Selecting among films that contain titanium by density of states near the Fermi level

We look among 14 films that contain titanium for one with a density of states near the Fermi level of 1.617 states/eV per atom, to within 0.040 states/eV per atom. Each candidate is calculated separately with PBEsol in GPAW 26.7.0.

The table below lists the mean nearest-neighbour distance of each candidate, taken from earlier calculations.

\begin{tabular}{lrrr}
\hline
candidate & crystal structure & film & mean nearest-neighbour distance (Å) \\
\hline
HfTiSi2(010) & Pmc2\_1 & 15.3 Å & 2.506 \\
TiTaSi2Ge2(110) & F222 & 8.5 Å & 2.540 \\
TiTa2(110) & – & 14 Å, Ti at the surface & 2.745 \\
TiSi(010) & Cmmm & 16.5 Å & 2.620 \\
TiMoSi(001) & – & 7 Å, Mo at the surface & 2.552 \\
Ti3Be2Ga(10-10) & P-3m1 & 7.3 Å & 2.455 \\
TiTaC2(10-10) & R-3m & 3.6 Å & 2.057 \\
TiP(11-20) & P6\_3/mmc & 8.6 Å & 2.378 \\
ZrTiN2(110) & P4/mmm & 4.4 Å & 2.102 \\
ZrTiC2(11-20) & R-3m & 4.8 Å & 2.156 \\
Ti2SnO3(11-20) & – & 8 Å, Sn at the surface & 2.097 \\
Ti3In(0001) & P6\_3/mmc & 9.5 Å & 2.782 \\
ZrTi3(0001) & P6\_3/mmc & 9.4 Å & 2.775 \\
Ti2Al3Co(110) & P4mm & 4.1 Å & 2.510 \\
\hline
\end{tabular}

In earlier results for films that contain titanium, candidates with a larger mean nearest-neighbour distance mostly showed a higher density of states near the Fermi level. That trend guides the selection here. The calculation for Ti3In(0001), our first candidate, returns 1.676 states/eV per atom. That is above the target, so the next candidate should have a smaller mean nearest-neighbour distance: TiTa2(110), whose mean nearest-neighbour distance is 2.745 Å. It gives 1.548 states/eV per atom. Since the value is too low, the next choice is ZrTi3(0001), whose mean nearest-neighbour distance of 2.775 Å is larger. It yields 1.605 states/eV per atom. This is close enough to the target, and the search among the candidates ends here after three runs.